We calculate the volume per atom of ZnSiN2 (P3m1) with PBE in GPAW at several values of the pressure until it equals 10.28 Å³ within 0.03 Å³. Runs can be made at 0, 3, 6 and 9 GPa only.

The first run, at 0 GPa, gives 10.79 Å³. Value too high. Since pressure lowers the volume per atom, next: 3 GPa, giving 10.60 Å³. The last two runs, joined by a straight line, point to about 8.1 GPa. At 9 GPa, the closest available, the result is 10.28 Å³. The result is close enough to 10.28 Å³, so the search is complete after three runs.